Calculations with PBE in SIESTA serve to find the biaxial strain in the (10-10) plane that brings the effective hole mass of Rh2O3 (R-3c) to 2.159 mₑ, to within 0.010 mₑ. Calculations are available only at -1.5, -0.75, 0, +0.75 and +1.5 %, so the answer must be chosen from these settings.

The first run, at 0 %, gives 2.193 mₑ. The value is above the target. As a single point gives no direction, the next run is at +0.75 %, which yields 2.286 mₑ.

That step moved away from the target. The search therefore turns to the other side, at -0.75 %, and obtains 2.129 mₑ. The search ends without a match. Neighbouring settings -0.75 % and 0 % give results on either side of 2.159 mₑ, neither within the tolerance. Of the two, -0.75 % comes closest with 2.129 mₑ. Interpolating linearly between them gives about -0.40 % for the target.